Determination of the pressure at which MgSnS2 (P4/nmm) attains a specified lattice parameter c

For MgSnS2 (P4/nmm), runs with r2SCAN+rVV10 in the unnamed code were used to locate the pressure that gives a lattice parameter c of 7.56 Å ± 0.07 Å. Calculations are available only at the following settings: 0, 2, 4 and 6 GPa.

The first run, at 0 GPa, gives 8.64 Å.

As pressure usually shortens the lattice parameters, and the value obtained so far was too high, the search continued with 4 GPa. The result was 7.59 Å.

This value lies within the tolerance of the target, and the search stops after two runs.